The question is which of 11 crystals of space group R3m has a minimum optical phonon frequency of 56.8 cm⁻¹, within 5.0 cm⁻¹. The minimum optical phonon frequency is calculated with PBEsol in GPAW 26.7.0, one candidate at a time.

The volume per atom of each candidate is known from earlier calculations. The values are listed below.

| candidate | volume per atom (Å³) |
|---|---|
| Mg2TeSe | 29.6 |
| Al2O3 | 9.2 |
| Al2AsP | 21.7 |
| MgHgTe2 | 33.9 |
| MgHgSe2 | 27.6 |
| TlBAsP | 19.7 |
| VSiC2 | 10.9 |
| Mg2AsI | 31.2 |
| MgHgS2 | 24.0 |
| CdSnBiP | 30.5 |
| Cd2SeS | 26.3 |

Guide for the search: earlier results for crystals of space group R3m. In these, the minimum optical phonon frequency is mostly lower where the volume per atom is larger.

Run 1: Mg2AsI. Result: 39.9 cm⁻¹. Too low. The next pick is Mg2TeSe, whose volume per atom is smaller, at 29.6 Å³. It gives 43.9 cm⁻¹. A linear estimate from the last two results gives a volume per atom of about 24.4 Å³. The closest remaining candidate is MgHgS2, with 24.0 Å³. Its result is 44.3 cm⁻¹. Since the value is too low, TlBAsP follows. Its volume per atom of 19.7 Å³ is smaller. The calculation gives 46.4 cm⁻¹. The last result is too low. A crystal with a smaller volume per atom is next. This is VSiC2, with a volume per atom of 10.9 Å³. It gives 166.2 cm⁻¹. Outcome: no crystal found. Range expected for the volume per atom: 10.9 Å³ to 19.7 Å³. This range follows from the results so far and the search rule. No untried candidate lies within it. Closest result: 46.4 cm⁻¹, obtained for TlBAsP. Runs made in total: five runs.